**Dependence of the maximum zone-centre phonon frequency without LO shift of GaSBr (single layer) on biaxial strain in its plane**

For GaSBr (single layer), the aim is a maximum zone-centre phonon frequency without LO shift of 362 cm⁻¹ within 1 cm⁻¹, reached by varying the biaxial strain in its plane. The runs use PET-MAD-S 1.6 in UPET. Calculations are available only at the settings -0.5, 0, +0.5 and +1 %.

Starting at -0.5 %, the calculation returns 384 cm⁻¹. The value from the first run, made at the end of the available range, is too high. The search accordingly moves to the settings that remain on one side, beginning with 0 %, which gives 377 cm⁻¹.

Following a straight line through the two latest results leads to about +1.07 %. The nearest setting, +1 %, produces 362 cm⁻¹. The target of 362 cm⁻¹ is thereby met within the tolerance, and the search ends after three runs.